**La2ScAlO6 (I4/m): solving for the biaxial strain in the (001) plane at a wanted density**

The aim is the biaxial strain in the (001) plane at which La2ScAlO6 (I4/m) has a density of 6.08 g/cm³ (tolerance 0.01 g/cm³). Runs were done with PBEsol in VASP 6.6.1. There are no runs outside 0, +1, +2 and +3 %, so intermediate settings cannot be checked.

I began at 0 % and got 6.25 g/cm³. The last value is too high, and stretching a crystal usually lowers its density. The next setting is therefore +1 %, with a result of 6.16 g/cm³.

A straight line through the last two runs hits the target at about +1.9 %. The nearest available setting is +2 %, which gives 6.08 g/cm³. That is within the tolerance of the target, so the search stops here after three runs.